The aim is to establish, by PBE calculations in VASP, the share of Ta replaced by Nb at which the formation energy of Ta2O5 (Pbam) equals -2.706 eV/atom to within 0.006 eV/atom. The settings that can be calculated are 0, 25, 50, 75 and 100 %. Values in between cannot be run.

At 100 % the result is -2.672 eV/atom.

Because the first setting was at the edge of the range and its value was too high, the remaining settings all lie in one direction. 75 % follows and returns -2.702 eV/atom.

This is within tolerance of the target, so the search ends after two runs.